I looked for the biaxial strain in the (0001) plane at which Be (hcp) has a minimum optical phonon frequency of 462.1 cm⁻¹, allowing 0.4 cm⁻¹ either way, and used PET-MAD-S 1.6 in UPET 0.3.1 for every run. The settings are limited to -1.6, -0.8, 0, +0.8 and +1.6 %, so any run has to use one of them.

I began with a run at 0 % and got 464.0 cm⁻¹. The value is too high, and one run alone does not show the direction. A second run at -1.6 % gave 468.4 cm⁻¹.

A straight line through the last two runs reaches the target at about +0.69 %. The nearest setting available is +0.8 %, and it gave 462.0 cm⁻¹. Since this lies within the tolerance, no further runs were needed. The search took three runs in total.